Calculations with PBE in ABINIT 10.8.3 locate the pressure at which the lattice parameter a of KYS2 (R-3m) comes to 4.00 Å, accepting a deviation of 0.01 Å. We compute this quantity only at 0, 1, 2 and 3 GPa.

The first run, at 0 GPa, gives 4.05 Å.

So far the value is too high. The known trend that pressure usually shortens the lattice parameters points toward 2 GPa, and the run there produces 4.00 Å. This result lies within the tolerance, and the search ends.